Finding the strain along [100] under uniaxial stress at which HfSi (Pnma) has the uniaxial stress we want

Which strain along [100] under uniaxial stress brings the uniaxial stress of HfSi (Pnma) to 4.0 GPa? We accept anything within 0.4 GPa. To find out, we run r2SCAN in VASP. There are runs at -2, -1, +1 and +2 %. Those are the only settings we can use.

We start at -1 %. The result is -2.0 GPa. The value came out too low. What we know is that more stretching needs more tensile stress. So +1 % is the sensible next step. It gives 1.9 GPa. Use the last two points for a linear estimate. That gives about +2.1 %. The available setting nearest to it is +2 %, with 3.8 GPa. This meets the target 4.0 GPa within the tolerance. No more runs are needed.